We search 12 crystals that contain germanium for one with a volume per atom of 17.9 Å³ within 0.3 Å³, calculating the volume per atom with PBE+U in VASP for one candidate at a time. The table below lists the mean atomic mass of each candidate, which is known beforehand.

```
candidate    structure  mean atomic mass (u)
NiGe2Pb2O7    P2_12_12                 60.86
Mg2SiGeO6           R3                 24.53
EuRh3Ge2          Imma                100.99
Na2CoGe2O6        Fdd2                 31.47
CaCoGeO4          Pnma                 33.66
LaNiGe2O7         Cmme                 41.35
BaCoGe2O6         C2/c                 43.75
Gd3Ir6Si2Ge   P6_3/mmc                146.16
MnTl2Ge2O6        Fdd2                 64.09
FeGeO3            C2/c                 35.29
Eu2RhRuGe2      Pmc2_1                108.86
EuCu2GeS4       P3_121                 59.99
```

The choice follows a trend from earlier results for crystals that contain germanium: those with a higher mean atomic mass mostly show a larger volume per atom. Starting with BaCoGe2O6, we find a volume per atom of 13.8 Å³. This is too low, so we turn to a crystal with a higher mean atomic mass: EuRh3Ge2, with 100.99 u, gives 17.8 Å³. This crystal therefore matches the target of 17.9 Å³, and the search stops after two runs.